Among 13 crystals of space group Imm2, we look for one with a formation energy of -0.82 eV/atom, to within 0.10 eV/atom. Each candidate is calculated in turn with PBEsol, using VASP 6.6.1. For each candidate the mean nearest-neighbour distance is known from earlier calculations, and the values are as follows.

```
candidate     mean nearest-neighbour distance (Å)
Ti3Nb2C2N3                                 2.1392
ZrHfTiSiO8                                 1.8772
Ta2Sn2Pb4O13                               2.0692
BaSrHf2O6                                  2.1782
Al3AsP2                                    2.3818
ZnSiO3                                     1.8321
Al2Ga3Sb3As2                               2.5238
TiTaSiC3                                   2.0750
In3Sb2P                                    2.6430
MgCdHg3Se5                                 2.6276
Al2GaP3                                    2.3621
HfTaNbC3                                   2.2352
PtRu3                                      2.6419
```

Among crystals of space group Imm2, a larger mean nearest-neighbour distance has mostly gone with a higher formation energy in earlier results. We use this to decide which candidate to try. The first candidate is Al2GaP3, and its formation energy comes out as -0.51 eV/atom. That is too high, so we turn to a crystal with a smaller mean nearest-neighbour distance: HfTaNbC3, whose mean nearest-neighbour distance is 2.2352 Å. It gives -0.80 eV/atom. That matches the target of -0.82 eV/atom, so this crystal is the one sought.